The aim is to find the share of Se replaced by S at which the lattice parameter b of Al2GaInSe6 (Pm) reaches 3.682 Å, within 0.003 Å. Calculations with PBEsol in VASP 6.6.1 answer this. Calculations could be carried out at 0, 16.7, 66.7, 83.3 and 100 % and at no other settings.

At 83.3 %, the calculation yields 3.676 Å.

The result is below the target. With only one point, the direction is unknown. A run at 66.7 % gives 3.691 Å. Between 66.7 % and 83.3 % there is no further setting to try. The target of 3.682 Å falls between their results, yet neither is close enough. Of the two, 83.3 % comes closest with 3.676 Å. A straight line through both results crosses the target at roughly 77 %.